**Finding a target volume per atom among crystals of space group Fmm2 that contain arsenic**

Which of 8 crystals of space group Fmm2 that contain arsenic has a volume per atom of 24.265 Å³, within 0.200 Å³? The volume per atom is calculated for one candidate at a time with PET-MAD-S 1.6 in UPET. Known values of mean atomic mass for the candidates:

```
candidate    mean atomic mass (u)
Ga3InSb2As2                    90
GaIn3Sb2As2                   101
Al2Ga2As3P                     56
Mg6BiSbAs2                     63
Al2Ga2SbAs3                    67
Al2Ga2AsP3                     45
CuAg2AsSe4                     84
Al2Ga2Sb3As                    79
```

Earlier results for crystals of space group Fmm2 that contain arsenic show that a higher mean atomic mass mostly goes with a larger volume per atom. This guides the choice of candidates. First candidate: Al2Ga2AsP3, with a volume per atom of 20.981 Å³. This is too low. A crystal with a higher mean atomic mass is next: Al2Ga2SbAs3, with 67 u. It gives 24.345 Å³. That is close enough to 24.265 Å³. This crystal is the one looked for.